Which of the crystals of space group Pnma that contain oxygen has the wanted formation energy

Target: a formation energy of -1.786 eV/atom, within 0.090 eV/atom. The candidates are 11 crystals of space group Pnma that contain oxygen. We run PBEsol calculations in ABINIT 10.8.3, one crystal after another. Earlier calculations cover the volume per atom of each candidate. The values are collected in this table.

```
candidate  volume per atom (Å³)
RbLiO                      16.6
Li2HIO                     18.7
MgGeO3                      9.2
Li2HClO                    14.5
KClO3                      17.3
CsClO3                     22.3
TiO2                       16.5
NaLiO                       9.9
LiScO2                     11.5
NaTaO3                     11.7
SrZrO3                     13.6
```

In earlier results for crystals of space group Pnma that contain oxygen, candidates whose volume per atom is larger mostly have a formation energy that is higher. We rely on this when choosing. First up is NaTaO3, with a formation energy of -2.725 eV/atom. The value falls short. RbLiO has a larger volume per atom, namely 16.6 Å³. We calculate it and get -1.419 eV/atom. A straight line through the last two results puts the target at a volume per atom of about 15.2 Å³. Of the remaining candidates, Li2HClO comes nearest (14.5 Å³). It gives -1.724 eV/atom. The result is close enough to the target. So this crystal is the one we wanted.